Volume per atom of TaNbO5 (Pm) as a function of strain along [001] under uniaxial stress

Target: a volume per atom of 14.063 Å³ for TaNbO5 (Pm), within 0.005 Å³. Setting: strain along [001] under uniaxial stress. Method: CHGNet 0.3.0+D3(BJ) in the chgnet package. For this, the options are -1.5, -0.75, +0.75 and +1.5 %, with nothing outside that list.

We start at +0.75 %, which gives 14.138 Å³. So far the result is too high, and stretching a crystal usually gives it more volume. That points to −1.5 %, and the run there gives 14.061 Å³. This result is within tolerance, and the search is done. To hit 14.063 Å³ exactly, interpolation between the runs suggests about −1.442 %.